Goal: find one of 12 crystals that contain antimony with a maximum zone-centre phonon frequency without LO shift of 108.70 cm⁻¹, within 20.00 cm⁻¹. Candidates are calculated one by one with PET-OMAD-S in UPET. Known mean atomic mass of each candidate:

| candidate | structure | mean atomic mass (u) |
|---|---|---|
| CoSbS | P2_13 | 71 |
| NaSbO3 | R-3 | 39 |
| BaMg2Sb2 | P-3m1 | 86 |
| AuSb2 | fluorite | 147 |
| BaZrAg2Sb4 | P4mm | 116 |
| Al7SbAs6 | R3m | 54 |
| VGe2Sb | R3m | 79 |
| RbGaSbH | P3m1 | 69 |
| Ga2In5SbAs6 | R3m | 92 |
| Al2InSbP2 | Cm | 59 |
| Al4SbAs3 | P-43m | 57 |
| Ga4SbAs2P3 | Cm | 64 |

Among crystals that contain antimony, a higher mean atomic mass mostly goes with a lower maximum zone-centre phonon frequency without LO shift. Earlier results show this, and the search uses it. First we calculate NaSbO3. The maximum zone-centre phonon frequency without LO shift is 624.03 cm⁻¹. Above the target, so we move to a higher mean atomic mass. VGe2Sb has 79 u and gives 260.48 cm⁻¹. Linear estimate: a mean atomic mass of about 96 u. Nearest remaining candidate: Ga2In5SbAs6 (92 u). Result: 247.31 cm⁻¹. Too high. We pick a candidate with a higher mean atomic mass, BaZrAg2Sb4 (116 u). The result is 162.38 cm⁻¹. This is too high. So a crystal with a higher mean atomic mass is next: AuSb2, with 147 u. It gives 102.53 cm⁻¹. This is the crystal the search looked for.